# Pressure that gives BN (P6_3/mmc) the wanted lattice thermal conductivity at 300 K

For BN (P6_3/mmc), the lattice thermal conductivity at 300 K depends on the pressure. This search finds the pressure that gives a lattice thermal conductivity at 300 K of 298 W/(m K), within 8 W/(m K). The calculations are done with r2SCAN+rVV10 in VASP. Calculations are restricted to the settings 0, 2, 4 and 8 GPa.

The starting setting is 0 GPa. The calculated value there is 241 W/(m K). The first run used the setting at one end of the range, and its value is too low. Only settings on one side of it remain. The next run uses 4 GPa. It gives 322 W/(m K).

The last two results define a straight line. This line meets the target at about 2.8 GPa. The next run uses the nearest setting, 2 GPa, and gives 281 W/(m K). Between 2 GPa and 4 GPa there is no further setting to try. The target of 298 W/(m K) falls between their two results, but both miss the tolerance. The best available setting is 2 GPa, which gives 281 W/(m K). A linear estimate puts the target at roughly 2.8 GPa.